Finding the pressure that sets the minimum direct gap of AlInAs2 (R3m)

The target is a minimum direct gap of 0.873 eV for AlInAs2 (R3m), with a tolerance of 0.030 eV. The pressure is varied, and each setting is calculated with LDA in VASP. Only the values 0, 2, 4 and 8 GPa can be sampled in the calculations.

A first run at 0 GPa yields 0.557 eV.

Run one used the outermost setting, and the value came out too low. The remaining settings are all on one side. The search moved to 4 GPa. This run gave 0.861 eV. This is within the tolerance of the target. The search ends here.